At which strain along [1-100] under uniaxial stress does the mean nearest-neighbour distance of HfSiC2 (P3m1) reach 1.935 Å, within 0.001 Å? PBEsol calculations in Quantum ESPRESSO answer this. Only -2.4, -1.6, -0.8 and 0 % are available as settings for the runs.

At 0 %, the first calculation yields 1.945 Å.

The current result is too high. We use the fact that stretching a crystal usually moves its atoms apart and choose -1.6 % as the next setting. This run gives 1.938 Å.

A straight line through the last two runs reaches the target at about -2.29 %. The nearest available setting, -2.4 %, gives 1.935 Å.

That is close enough to the target 1.935 Å, and the search ends. It takes three runs in total.